# On the biaxial strain in the (001) plane required for a given density of Sc2GaInN4 (P2_1/m)

For Sc2GaInN4 (P2_1/m), the biaxial strain in the (001) plane is sought at which the density equals 6.33 g/cm³ within a tolerance of 0.01 g/cm³. The calculations are done with PBEsol in the unnamed code. A run may be performed at each of the settings -2.4, -1.6, -0.8 and 0 %, but at no other setting.

The initial calculation at -0.8 % yields 6.26 g/cm³. It is known that stretching a crystal usually lowers its density. As the value so far is too low, the next setting lies on the side this indicates, and the run at -2.4 % gives 6.41 g/cm³. The straight line through the two most recent results meets the target at roughly -1.55 %. At -1.6 %, the nearest setting available, the result is 6.33 g/cm³. The target is thus met within the tolerance, and the search concludes after three runs.